We look for a crystal with a longitudinal speed of sound of 5.681 km/s within 0.050 km/s among 8 crystals of space group Fm-3m. Each candidate gets its own MACE-MPA-0 calculation in MACE. The table below lists the volume per atom for each candidate, taken from earlier calculations.

| candidate | volume per atom (Å³) |
|---|---|
| Ca6SiBiN2 | 23.7 |
| Sr2HfFeO6 | 13.1 |
| Mg7Nb | 21.4 |
| La2ScTiO6 | 12.8 |
| TaCo6W | 11.9 |
| Ba2SbPO6 | 13.8 |
| KYSn2O6 | 13.5 |
| Rb2PtBr6 | 35.8 |

For crystals of space group Fm-3m, earlier results link a larger volume per atom mostly to a lower longitudinal speed of sound. We pick candidates with this in mind. The search begins with Mg7Nb and obtains 5.526 km/s. Too low, so we turn to a smaller volume per atom and pick Ba2SbPO6 (13.8 Å³). The result is 5.555 km/s. The value lies below the target, so the next candidate has a smaller volume per atom: Sr2HfFeO6 at 13.1 Å³, giving 5.406 km/s. This result for Sr2HfFeO6 departs from the target despite its volume per atom, so the rule of thumb has limits. The search goes on. Since the value is too low, we choose TaCo6W, with a smaller volume per atom of 11.9 Å³, and obtain 5.709 km/s. The result satisfies the target 5.681 km/s, so the search ends here. It takes four runs.